A search was made for the strain along [100] under uniaxial stress at which the density of TaP (I4_1md) equals 11.402 g/cm³ to within 0.005 g/cm³, using PBEsol as implemented in VASP. Calculations are available only at -2.4, -1.6, -0.8 and 0 %, so the search is confined to these settings.

The first calculation, at -1.6 %, gives 11.436 g/cm³. It is known that stretching a crystal usually lowers its density. As the result so far was too high, the search continued with -0.8 %, yielding 11.404 g/cm³. That result falls within the tolerance, which brought the search to an end.